# Ge5Sn3 (Pm): finding the right biaxial strain in the (001) plane for a target density

At which biaxial strain in the (001) plane does the density of Ge5Sn3 (Pm) come to 5.443 g/cm³, give or take 0.006 g/cm³? We answer this with PET-OMAD-S runs in UPET 0.3.1. The available settings are limited to -0.5, 0, +0.5 and +1 %, and the answer must be sought among these.

The first run, at 0 %, gives 5.482 g/cm³.

+1 % is the next setting to try, since the current value is too high and stretching a crystal usually lowers its density. It comes out at 5.406 g/cm³.

Drawing a straight line through the last two points puts the target near +0.51 %. So next is +0.5 %: 5.444 g/cm³.

That is within the tolerance, so the search stops here after three runs.

For the record, every run described so far is listed below in the order it was done.

| strain (%) | density (g/cm³) |
|---|---|
| 0 | 5.482 |
| 1 | 5.406 |
| 0.5 | 5.444 |